For 14 crystals that contain magnesium, the task is to find one whose mean nearest-neighbour distance equals 2.6095 Å within 0.0300 Å, by calculating the mean nearest-neighbour distance of single candidates in CP2K with PBEsol. For guidance, the mean atomic mass of every candidate, known in advance, is tabulated below.

| candidate | structure | mean atomic mass (u) |
|---|---|---|
| MgCdGeSnO6 | R3 | 42.4 |
| MgAu | CsCl type | 110.6 |
| MgRh2O4 | spinel | 42.0 |
| SrMgF4 | P4/mmm | 31.3 |
| MgAgSn | half-Heusler | 83.6 |
| Mg3P2 | P-3m1 | 27.0 |
| BaMgAg2P2O8 | P-3m1 | 40.5 |
| MgZn3S4 | P3m1 | 43.6 |
| MgCdTe2 | I-42d | 98.0 |
| MgZn2S3 | I-4m2 | 41.9 |
| LiMgAuPd | F-43m | 83.7 |
| MgAgSb | half-Heusler | 84.6 |
| Mg3Sn | Cu3Au type | 47.9 |
| Mg2GeSnO6 | R3 | 33.6 |

Earlier results for crystals that contain magnesium show that those with a higher mean atomic mass mostly have a larger mean nearest-neighbour distance. This is used to guide the choice of candidates. LiMgAuPd was calculated first and yielded 2.7323 Å. To bring the value down, the search moved to a lower mean atomic mass: MgAgSn, with 83.6 u, gave 2.8308 Å. The value obtained for MgAgSn runs counter to the rule of thumb, indicating that the mean atomic mass is not all that matters. The search is therefore continued. As the last result is too high, Mg3Sn, with a lower mean atomic mass (47.9 u), was calculated next and gave 3.2021 Å. This step, with Mg3Sn, went the wrong way despite the rule of thumb, and the mean atomic mass alone clearly does not settle the matter. The search is continued. Since the value was above the target, Mg3P2 was tried next, with a lower mean atomic mass of 27.0 u. The result was 2.6024 Å. This crystal reproduces 2.6095 Å within the tolerance and is therefore the one that was looked for.